**Target strain normal to the plane for VCu3Se2S2 (Cmm2): search over biaxial strain in the (010) plane**

The search looks for the biaxial strain in the (010) plane that brings the strain normal to the plane of VCu3Se2S2 (Cmm2) to 0.94 % within 0.20 %, using r2SCAN calculations in VASP. Only the settings -2.4, -1.2, +1.2 and +2.4 % are available for runs.

Starting at +1.2 %, the result is -0.84 %.

So far the value is too low. Given that a crystal that is stretched in a plane usually gets thinner across it, -1.2 % is run next and produces 0.89 %. With this result inside the tolerance, the search for 0.94 % is complete.